Calculations with PBEsol, performed in Quantum ESPRESSO 7.5, are used to find the share of Sb replaced by As that brings the lattice parameter a of AlGaIn2Sb4 (Cm) to 14.092 Å within 0.050 Å. Only the settings 0, 25, 50, 75 and 100 % could be sampled in the runs.

The initial run is performed at 25 % and gives 14.548 Å.

The result exceeds the target. The direction of change cannot be inferred from one run alone, so a second run is made at 0 %. It gives 14.846 Å.

Assuming a linear dependence between the last two points, the target would be reached at about 63 %. At 75 %, the nearest setting available, 14.101 Å is obtained.

This result meets the target within the tolerance. The search was accordingly concluded, three runs having been made in all.